## Matching a target transverse speed of sound within a set of crystals of space group R-3m

Our question is which of 8 crystals of space group R-3m has a transverse speed of sound of 2.615 km/s, allowing a tolerance of 0.040 km/s. We calculate the transverse speed of sound with PBEsol+D3 in SIESTA 5.4.2, one candidate after another.

For each candidate we also know the mean nearest-neighbour distance from previous calculations. These values are collected in the following table.

\begin{tabular}{lr}
\hline
candidate & mean nearest-neighbour distance (Å) \\
\hline
LiInO2 & 2.207 \\
LiInS2 & 2.626 \\
AlCuO2 & 1.867 \\
Ca2AsCl & 2.884 \\
SrMgSe2 & 2.848 \\
Ca2AsBr & 2.918 \\
MgGeN2 & 2.085 \\
NaAgBr2 & 2.859 \\
\hline
\end{tabular}

Earlier work on crystals of space group R-3m shows a trend that helps here, since a larger mean nearest-neighbour distance tends to come with a lower transverse speed of sound. Following this trend, we can pick the next candidate more sensibly.

A first calculation for Ca2AsCl gives 2.770 km/s. To bring the value down toward the target, we pick a crystal with a larger mean nearest-neighbour distance, namely Ca2AsBr with 2.918 Å. It yields 2.602 km/s. That is close enough to 2.615 km/s, which makes this crystal the one we wanted. We needed two runs to find it.